The aim is a volume per atom of 13.13 Å³ (tolerance 0.01 Å³) for NbWC (P3m1), to be reached by varying the strain along [11-20] under uniaxial stress. Calculations use vdW-DF-C09 in SIESTA. Only the settings -1, -0.5, 0, +0.5 and +1 % are admissible for the calculations.

A first calculation at −1 % returns 13.03 Å³. 0 % is chosen next because the value is too low and stretching a crystal usually gives it more volume. This run gives 13.10 Å³.

From a straight line through the last two runs, the target lies near +0.43 %. Running at the nearest setting, +0.5 %, yields 13.13 Å³. No further adjustment is required, as this result meets the tolerance.